# A search of crystals that contain samarium by net spin moment per atom

Among 10 crystals that contain samarium, one with a net spin moment per atom of 2.10 μB is wanted. Results within 0.20 μB count as a match. The net spin moment per atom comes from PBEsol calculations in the unnamed plane-wave code, done for one candidate after another.

The table below lists the volume per atom of each candidate. These values come from earlier calculations.

| candidate | structure | volume per atom (Å³) |
|---|---|---|
| SmClO | P4/nmm | 17.16 |
| PrSmO3 | P3m1 | 14.25 |
| SmGa3Pt | I-4m2 | 18.58 |
| PaBa2SmO6 | Fm-3m | 17.18 |
| Sm2AgAuSb4 | P-4m2 | 24.17 |
| SmCdPd | P-62m | 22.21 |
| Sm2NbVO8 | I-4 | 12.50 |
| Ba2SmCu3O7 | Pmmm | 13.07 |
| SmGd | NiAs type | 32.54 |
| NdSm | NiAs type | 32.24 |

Among crystals that contain samarium, a larger volume per atom mostly goes with a larger net spin moment per atom. This is known from earlier results. It helps us choose the next candidate.

The first crystal to be calculated is SmGd. It gives 7.01 μB. This result is too high. So the next candidate should have a smaller volume per atom. I chose SmClO, with a volume per atom of 17.16 Å³. It gives 1.67 μB. Following a linear estimate, the target should lie at a volume per atom of about 18.40 Å³. No remaining crystal is closer to this than SmGa3Pt, at 18.58 Å³. Its result is 1.15 μB. For SmGa3Pt, the value went further from the target. This does not fit the rule of thumb. The volume per atom alone does not decide the result. I continued the search. Since the value is too low, the search moves to a larger volume per atom. The next candidate is SmCdPd, with 22.21 Å³. It gives 1.98 μB. The target of 2.10 μB is met within the tolerance. The search over crystals took four runs.